### Finding the share of Cu replaced by Ag that brings CuRu (R-3m) to a chosen density of states near the Fermi level

At which share of Cu replaced by Ag does the density of states near the Fermi level of CuRu (R-3m) reach 1.14 states/eV per atom, within 0.01 states/eV per atom? Calculations with PBE in CP2K 2026.2 answer this. Each candidate setting must come from this list: 0, 25, 50, 75 and 100 %.

The search opens at 50 % with a result of 1.24 states/eV per atom. That is too high, and one run does not show which way to go, so we try 0 %. It gives 1.14 states/eV per atom. That meets the target of 1.14 states/eV per atom within the tolerance, so no further runs are needed.